Which of 15 crystals that contain gold comes to a mean nearest-neighbour distance of 2.438 Å, within 0.020 Å, was determined through successive PET-OMAD-S calculations in UPET, one candidate per run.

The mean atomic mass of each candidate is already known and is listed in the following table.

| candidate | structure | mean atomic mass (u) |
|---|---|---|
| Au3Pt | Cu3Au type | 196.5 |
| Nb3Au2TeS6 | P-62m | 82.7 |
| InAuS2 | I-42d | 94.0 |
| AuSbS2 | R-3m | 95.7 |
| AuPdSnSb | P3m1 | 136.0 |
| AuPdSn8 | P2/c | 125.3 |
| AgAu3Hg4Te4I4 | Pm | 157.4 |
| Na4Au2CS | Amm2 | 66.2 |
| Cu6AuPd | Fm-3m | 85.6 |
| AuBiTeSe | R3m | 153.1 |
| In2AgAuPd2 | P3m1 | 124.6 |
| NaAu5 | P6/mmm | 168.0 |
| Au3Si | Fm-3m | 154.7 |
| InCu2Au | P-3m1 | 109.7 |
| TiCoAuMo | P4mm | 99.9 |

For crystals that contain gold, earlier calculations indicate that the mean nearest-neighbour distance is mostly larger where the mean atomic mass is higher. The search made use of this. The first candidate is AgAu3Hg4Te4I4, whose mean nearest-neighbour distance comes out as 2.715 Å. The result lies above the target, and the search moves to a lower mean atomic mass. For Cu6AuPd (85.6 u) the calculation yields 2.603 Å. Since the value exceeds the target, the next candidate is Na4Au2CS, whose mean atomic mass is lower at 66.2 u. Its result is 2.446 Å. This crystal is therefore the one that was sought, and the search ended there.